Calculations with optB88-vdW+U in VASP are made, candidate by candidate, to find which of 12 crystals that contain zinc reaches a band gap of 4.983 eV within 0.200 eV. Structural relaxation had been carried out separately, with PBEsol, prior to these calculations.

Each candidate is listed below with its known mean atomic mass.

| candidate | structure | mean atomic mass (u) |
|---|---|---|
| CaZnS2 | Pmmn | 42.4 |
| MgZnSn2O6 | R3 | 42.3 |
| CaZnO2 | Pmmn | 34.4 |
| Ca2Zn2SO3 | Pmm2 | 36.4 |
| MgHf2ZnO6 | R3 | 54.3 |
| MgZnGe2O6 | R3 | 33.1 |
| MgZnSi2O6 | R3 | 24.2 |
| Zn3Hg3SeS5 | P3m1 | 86.4 |
| CaZnSO | Pmm2 | 38.4 |
| ZnCd5O6 | P31m | 60.3 |
| ZnHgSeS | R3m | 94.3 |
| Ca2Zn2S3O | Pmm2 | 40.4 |

Among crystals that contain zinc, a higher mean atomic mass has mostly gone with a smaller band gap in earlier results. The choice of candidate is guided by this.

The first candidate is MgHf2ZnO6, with a calculated band gap of 4.781 eV.

With the result too low, CaZnS2 is calculated next, as its mean atomic mass of 42.4 u is lower. The value obtained is 2.364 eV.

The result for CaZnS2 moved away from the target, against the rule of thumb, so the mean atomic mass is not all that counts. The search is continued. A lower mean atomic mass is sought because the last value is too low. The candidate MgZnSi2O6 (24.2 u) is taken and gives 4.984 eV.

The result for MgZnSi2O6, 4.984 eV, meets the target.